To find the strain along [110] under uniaxial stress at which SnO (P4/nmm) has a density of 6.82 g/cm³, within 0.01 g/cm³, a series of HSE06+D3(BJ) calculations was run in the unnamed plane-wave code. Only the settings -2.4, -1.2, 0, +1.2 and +2.4 % were available for the runs.

The search begins at 0 %, with a result of 6.76 g/cm³. At this point the result is too low. It is known that stretching a crystal usually lowers its density. This points the search toward -2.4 %, where the value is 6.88 g/cm³. A straight line through the last two runs reaches the target at about -1.2 %. The nearest available setting is -1.2 %, which gives 6.82 g/cm³. The value is close enough to the target, and the search ends after three runs.